# Which pressure gives In (I4/mmm) the wanted Drude plasma energy

At what pressure does the Drude plasma energy of In (I4/mmm) reach 10.76 eV, within 0.04 eV? Calculations with PBE in VASP answer the question. The calculations could be run only at 0, 1, 2, 3 and 4 GPa.

We start at 0 GPa. The result is 10.04 eV. The first result, from an end of the range, was too low. All remaining settings lie on one side of it. The next choice is 2 GPa. That run returns 10.51 eV. A straight line through the last two runs reaches the target at about 3.1 GPa. The nearest available setting is 3 GPa, which gives 10.73 eV. It lies within the tolerance of the target. No further run is needed.